**Search over the pressure for a target density of Cr (bcc)**

To locate the pressure giving a density of 7.89 g/cm³ (within 0.01 g/cm³) for Cr (bcc), a series of PBEsol calculations was run in GPAW. The grid of settings comprised 0, 3, 6 and 9 GPa only.

The initial setting was 0 GPa, giving 7.73 g/cm³. The result was too low. It is known that pressure raises the density. The search therefore moved to 6 GPa, and this run gave 7.89 g/cm³. This lay close enough to the target of 7.89 g/cm³, and the search stopped after two runs.